The question here: at what thickness of a film with (001) faces does the band gap of KF (rock salt) reach 5.178 eV, within 0.007 eV? We answer it with PBE calculations in GPAW 26.7.0. Only the settings 5.4, 8.1, 10.8 and 13.5 Å can actually be computed here.

A first run at 10.8 Å comes out at 5.150 eV. The value is too low, and one run alone does not show the direction, so we add a run at 13.5 Å. Result: 5.174 eV. That meets the target, so we stop after two runs.